# Crystals that contain hafnium: finding a match for a target density

Goal: find, among 10 crystals that contain hafnium, a crystal with a density of 8.2 g/cm³, within 0.2 g/cm³. We run r2SCAN in VASP on one candidate at a time. What we do know up front is the mean atomic mass of every candidate:

| candidate | structure | mean atomic mass (u) |
|---|---|---|
| Hf2TaNbN4 | Pmm2 | 85.9 |
| Zr3Hf3C4 | P3m1 | 85.7 |
| Hf8C3N3 | C2/m | 107.6 |
| HfSnPb2O6 | Fm-3m | 80.8 |
| ZrHfTi2Nb2N6 | C2 | 52.9 |
| Ba2HfO4 | I4/mmm | 73.9 |
| HfGe2SnO8 | P2 | 47.5 |
| Sr3HfSn2S9 | Cmmm | 64.5 |
| HfNb4N5 | C2/m | 62.0 |
| HfTaAlC | P6_3mc | 99.6 |

So to pick the next candidate, we lean on what earlier results show for crystals that contain hafnium: those with a higher mean atomic mass mostly have a higher density.

Starting with HfTaAlC, the result is 10.8 g/cm³. Too high. Next is HfSnPb2O6, whose mean atomic mass is lower at 80.8 u, and it gives 9.7 g/cm³. The linear estimate from the last two results says mean atomic mass should be about 55.2 u. We take ZrHfTi2Nb2N6, with 52.9 u, the closest left, and get 8.2 g/cm³. That's within the tolerance of the target, so we have found our crystal.